Calculations with GPAW at the PBEsol level were carried out candidate by candidate to find which of 15 crystals that contain silicon has a minimum direct gap of 4.196 eV within 0.200 eV. The crystal structures used in these calculations had previously been relaxed at the PBE level.

The following table lists the mean atomic mass, already known, for each of the candidates.

```
candidate    structure  mean atomic mass (u)
Si5Ge7            P3m1                    54
SiGeO4          P6_3mc                    27
Ge2SiN4          I-42d                    33
Ca2TiSiO6       P4/mmm                    25
Si3Ge             Pmma                    39
Cd2SiSnN4           Pc                    53
Mg4SiGeO8         P3m1                    23
TiSi2O6           C222                    22
HfSi3GeSnN8         Pm                    40
HfSiGe2O8          P-1                    40
ScAlSi2O7           C2                    22
Si2N2O          Cmc2_1                    20
Si4SnC5             Cm                    29
Si3Ge3N8            C2                    30
OsSi             P2_13                   109
```

In earlier results for crystals that contain silicon, crystals with a higher mean atomic mass mostly had a smaller minimum direct gap, which guides the selection here. Calculated first, Mg4SiGeO8 has a minimum direct gap of 3.750 eV. The value lies below the target, and the next candidate, Si2N2O, has a lower mean atomic mass of 20 u. It yields 4.849 eV. The value lies above the target, and the next candidate, TiSi2O6, has a higher mean atomic mass of 22 u. It yields 4.152 eV. As this value agrees with 4.196 eV within the tolerance, this is the crystal sought, and the search ends here.